To determine the pressure at which HgO (C2/c) attains a maximum zone-centre phonon frequency without LO shift of 594 cm⁻¹, within 2 cm⁻¹, a series of HSE06+D3 calculations was carried out in VASP 6.6.1. Calculations are available only at 0, 1.5, 3, 4.5 and 6 GPa, so the search is confined to these settings.

The search begins at 0 GPa, where the value is 613 cm⁻¹. With the first run placed at one end of the range of settings and its result too high, the remaining candidates all lay on one side, and the following run, at 3 GPa, gave 594 cm⁻¹. That result falls within the tolerance, which brought the search to an end.